Which strain along [0001] under uniaxial stress gives VO (R-3m) the wanted transverse strain

This entry looks for the strain along [0001] under uniaxial stress at which VO (R-3m) has a transverse strain of -0.19 %, within 0.02 %. The runs use PBE in VASP. The choice of setting is limited to -1, -0.5, +0.5 and +1 %.

The search starts at +0.5 %. The result there is -0.09 %. The value so far is too high. It is known that a crystal that is stretched in one direction usually shrinks across it. The next setting is therefore +1 %. It gives -0.18 %. This is within the tolerance of the target. The search ends.